### Target volume per atom for GeSe (rock salt): scan of pressure

At which pressure does the volume per atom of GeSe (rock salt) reach 20.73 Å³ within 0.03 Å³? Determined by calculations with LDA in CP2K. Of all settings, only 0, 0.5, 1 and 2 GPa can be used for runs.

Run 1 at 0 GPa: 21.01 Å³.

1 GPa comes next, because the value is too high and pressure lowers the volume per atom. It yields 20.73 Å³.

The search is complete after two runs, as this result lies within tolerance.